Share of Al replaced by In and the volume per atom of Al3BSb2As2 (Amm2)

We seek the share of Al replaced by In at which Al3BSb2As2 (Amm2) has a volume per atom of 23.32 Å³, within 0.20 Å³. The answer comes from r2SCAN calculations in GPAW. We can compute results at 0, 33.3, 66.7 and 100 %, and at no other setting.

The first run, at 100 %, gives 27.22 Å³.

The search started from an extreme setting. That run gave a value that was too high. All remaining settings therefore lie on one side. The next choice was 33.3 %, which gave 24.59 Å³.

Drawing a straight line through the last two results gives about 1 %. The run at 0 %, the nearest setting, yields 23.36 Å³.

This matches the target within the tolerance, so the search ends after three runs.